### Which biaxial strain in the (001) plane gives MnFeNi6 (P4/mmm) the wanted volume per atom

Using PBE in VASP 6.6.1, I searched for the biaxial strain in the (001) plane at which MnFeNi6 (P4/mmm) has a volume per atom of 11.405 Å³, to within 0.010 Å³. The available runs cover -0.8, 0, +0.8 and +1.6 % and nothing in between.

My first calculation is at 0 %. It gives 11.253 Å³.

At this point the value was too low, and it is known that stretching a crystal usually gives it more volume. Following that, I tried +1.6 %, which gave 11.407 Å³.

This lies close enough to the target of 11.405 Å³, and I stopped after two runs.